To identify which of 12 films with (010) faces that contain nitrogen has an electron affinity of 3.198 eV within 0.100 eV, we calculate the candidates one at a time with HSE06@PBE in GPAW. Before these calculations, the crystal structures are relaxed with r2SCAN. The following table gives the band gap of each candidate as obtained in earlier calculations.

\begin{tabular}{lrrr}
\hline
candidate & crystal structure & film & band gap (eV) \\
\hline
AlGa3P2N2(010) & Cm & 5.3 Å & 1.9 \\
Al3AsPN(010) & Imm2 & 7.4 Å & 1.5 \\
AlBN2(010) & Cm & 4.0 Å & 2.5 \\
Al2PN(010) & Cm & 10.4 Å & 3.3 \\
NaNO2(010) & Imm2 & 5.4 Å & 4.5 \\
Ge2SnN4(010) & P2\_1/m & 8.0 Å & 1.3 \\
AlB2N3(010) & Cc & 8.0 Å & 3.7 \\
Na3PN2O6(010) & Imm2 & 10.5 Å & 4.2 \\
InAlN2(010) & Cm & 5.0 Å & 1.8 \\
YGaIn2N4(010) & Cm & 3.6 Å & 2.5 \\
GeSnN2(010) & Ima2 & 7.7 Å & 1.9 \\
Si2SnN4(010) & P2\_1/m & 6.1 Å & 1.8 \\
\hline
\end{tabular}

In earlier results for films with (010) faces that contain nitrogen, the electron affinity is mostly smaller where the band gap is larger. This guides which candidate we examine next.

The first candidate, Ge2SnN4(010), gives 5.318 eV.

To bring the value down, we select AlB2N3(010), whose band gap of 3.7 eV is larger, and obtain 2.385 eV.

The straight line through the last two results meets the target at a band gap of about 3.0 eV, so Al2PN(010), with 3.3 eV, comes next. It gives 2.832 eV.

This is too low, so we turn to a crystal with a smaller band gap: AlBN2(010), with 2.5 eV, gives 3.151 eV.

The result identifies this crystal as the one sought.